# Adjusting strain along [100] under uniaxial stress to reach a chosen volume per atom in Si3Ge2Sn (Imm2)

Goal: a volume per atom of 24.088 Å³ (within 0.010 Å³) for Si3Ge2Sn (Imm2), to be reached by adjusting the strain along [100] under uniaxial stress. All runs used GFN1-xTB in tblite 0.8.0. Runs were possible only at -2.4, -1.6, -0.8 and 0 %.

Started at 0 %. Result: 24.229 Å³. Result too high. Because stretching a crystal usually gives it more volume, the search moved to -0.8 %, which returned 24.158 Å³.

From a straight line through the last two points, the target lay at about -1.59 %. At -1.6 %, the nearest available setting, the result was 24.082 Å³. The result lay within the tolerance, so the search stopped there.